The question addressed here is which strain along a shortest lattice vector under uniaxial stress yields a band gap of 1.35 eV for ZrHf2Se2S4 (single layer), within 0.01 eV. It is answered by r2SCAN calculations in VASP. The settings accessible to the calculations are restricted to 0, +0.8, +1.6 and +3.2 %.

At 0 %, a value of 1.28 eV is obtained. With the first run placed at the extreme setting and its value too low, all remaining candidates lay on one side. Of these, +1.6 % was calculated next and yielded 1.42 eV. A straight line through the last two results reaches the target at about +0.80 %. The nearest available setting, +0.8 %, gives 1.35 eV. The result therefore agrees with the target of 1.35 eV within the tolerance, so no further runs were made. In total, three runs were required.